To find a crystal with an elastic constant C12 of 109.7 GPa within 3.0 GPa among 8 crystals of the CsCl type that contain iron, candidates are calculated one after another with PBEsol in Quantum ESPRESSO 7.5.

For each candidate, the formation energy is known from earlier calculations and appears in the following table.

```
candidate  formation energy (eV/atom)
FePt                           −0.024
FeCo                           −0.042
AlFe                           −0.334
TiFe                           −0.461
FeRh                            0.000
FePd                            0.088
VFe                            −0.150
FeSi                           −0.618
```

For crystals of the CsCl type that contain iron, earlier results link a higher formation energy with a higher elastic constant C12 in most cases, which indicates where to look next. Calculation starts with FeRh, whose elastic constant C12 comes out at 190.2 GPa. A value that is too high calls for a lower formation energy, so TiFe, whose formation energy is −0.461 eV/atom, is calculated next, giving 108.3 GPa. This is the crystal sought, and the search ends.